### Thickness of a film with (100) faces as a control on the electron affinity of WO3 (P4/ncc)

For WO3 (P4/ncc), the question is which thickness of a film with (100) faces yields an electron affinity of 7.48 eV within 0.09 eV. Calculations with PBE, carried out in Quantum ESPRESSO, provide the answer. No settings other than 5.3, 8, 10.7 and 13.4 Å were considered in the runs.

Starting at 10.7 Å, the result is 7.15 eV. This is too low, and a single run does not show which way to go, so a second run is made at 13.4 Å. It gives 7.53 eV. That result is close enough to the target, so no further runs are needed. In total the search took two runs.